# Finding the biaxial strain in its plane that gives Sn2Pb2I7Br (single layer) a target film height

For Sn2Pb2I7Br (single layer), the biaxial strain in its plane is varied until the film height reaches 3.562 Å within 0.010 Å. Each run is a PBE calculation in GPAW 26.7.0. At present, the runs are limited to 0, +1, +2 and +4 %.

A first calculation at +1 % yields 3.717 Å. At this point the value is too high. To find out which way to go, a run at +2 % is added, and it gives 3.665 Å. A linear estimate from the previous two runs gives about +4.0 %. Next comes +4 %, the nearest available setting, with 3.561 Å. This is within the tolerance, so the search ends here.